We look for the share of Sb replaced by Bi at which MnCoSb4 (P2/m) has a net spin moment per atom of 0.365 μB, within 0.005 μB, and run PBEsol calculations in CP2K 2026.2 to find it. We relax the crystal structures with PBE before these calculations. We can run the calculations only at 0, 25, 50, 75 and 100 %.

At 100 %, the first calculation yields 0.455 μB.

Our first run sits at an extreme setting, and its value comes out too high. Only settings on one side remain, so we try 75 % next, which gives 0.440 μB.

Since the last step helps but is too small, we go on to 50 % and obtain 0.400 μB.

A straight line through the last two runs reaches the target at about 28 %. The nearest available setting is 25 %, which gives 0.367 μB.

That is within the tolerance, so no further runs are needed.